Which of 9 crystals of space group P-6m2 that contain nitrogen reaches a lattice parameter a of 2.7788 Å, to within 0.0200 Å? Candidates are calculated in turn with LDA in CP2K.

The mean atomic mass of each candidate is already known and listed below.

| candidate | mean atomic mass (u) |
|---|---|
| Ga6PN5 | 43.3 |
| GaBAsN | 42.4 |
| Ti4ZnPbN2 | 61.5 |
| B3PN2 | 15.2 |
| AlPN2 | 21.5 |
| B3SbN2 | 30.4 |
| B6PN5 | 13.8 |
| B3AsN2 | 22.6 |
| AlB3P2N2 | 18.7 |

Within crystals of space group P-6m2 that contain nitrogen, those with a higher mean atomic mass have mostly shown a larger lattice parameter a in earlier results, and the selection follows this rule.

The search opens with AlB3P2N2, at 3.0214 Å. A value that is too high calls for a lower mean atomic mass, so B6PN5, whose mean atomic mass is 13.8 u, is calculated next, giving 2.6329 Å. Following a straight line through the two latest results, the target lies at a mean atomic mass near 15.6 u, so B3PN2 (15.2 u), the nearest remaining candidate, is tried and gives 2.7669 Å. This is the crystal sought, and the search ends.